**Determination of the pressure that gave Ni3Sn4 (C2/m) the wanted lattice parameter a**

At which pressure does the lattice parameter a of Ni3Sn4 (C2/m) come to 11.737 Å, within 0.030 Å? PET-OMat-S calculations in UPET were used to find out. No runs could be made outside the settings 0, 5, 10, 15 and 20 GPa.

The search started at 10 GPa, which gave 11.884 Å. Because pressure usually shortens the lattice parameters, and because the value so far was too high, the search continued with 20 GPa. This run gave 11.641 Å. A straight line through the last two runs reached the target at about 16.0 GPa. The nearest available setting was 15 GPa, which gave 11.754 Å. This was within the tolerance, and the search ended after three runs.